Finding the biaxial strain in the (10-10) plane that gives Ta2Nb2CrN5 (P-6m2) a wanted volume per atom

At which biaxial strain in the (10-10) plane does Ta2Nb2CrN5 (P-6m2) have a volume per atom of 10.850 Å³, within 0.020 Å³? To find out, we run SevenNet-l3i5 calculations in SevenNet at several settings. Calculations are available only at -1.2, 0, +1.2 and +2.4 %, so the answer has to be chosen from among these settings.

The search opens with a run at +2.4 %, which gives 11.005 Å³. As the value we have is too high, we use the fact that stretching a crystal usually gives it more volume to decide where to go next. This points to 0 %, for which the calculation gives 10.682 Å³.

A straight line through the last two runs reaches the target at about +1.2 %. The nearest available setting is +1.2 %, which gives 10.841 Å³. This is within the tolerance, so the search ends here after three runs.